The task: among 13 crystals that contain yttrium, find one with an elastic constant C33 of 219.0 GPa, within 9.0 GPa. Each candidate takes a PET-OMat-S calculation in UPET 0.3.1, run one after another. Earlier calculations give the mean nearest-neighbour distance of each candidate:

| candidate | structure | mean nearest-neighbour distance (Å) |
|---|---|---|
| YV3O6 | R3 | 2.0468 |
| YFeBi2O6 | R3 | 2.1372 |
| YGaN2 | R-3m | 2.2761 |
| YSc6N7 | R-3m | 2.2805 |
| Y2GaAg | P4/mmm | 3.1130 |
| YMnAl | P4/nmm | 2.6925 |
| Y3Ti3Al2C2 | P4mm | 2.3642 |
| Y2CoAg | P4/mmm | 2.9803 |
| YZn2Si2 | P-3m1 | 2.5580 |
| YAl8Au4 | I4/mmm | 2.7077 |
| CsY2AsC | P4mm | 2.7336 |
| Y2AlInN4 | P3m1 | 2.1054 |
| Y2AlN3 | I4/mmm | 2.1267 |

For crystals that contain yttrium, earlier results suggest that the elastic constant C33 is mostly lower when the mean nearest-neighbour distance is larger. We let this guide the search.

Starting with Y2AlInN4, we get an elastic constant C33 of 162.8 GPa. That is too low, so the next crystal should have a smaller mean nearest-neighbour distance: YV3O6, with 2.0468 Å. It gives 221.1 GPa. That matches 219.0 GPa closely enough, and we have found our crystal.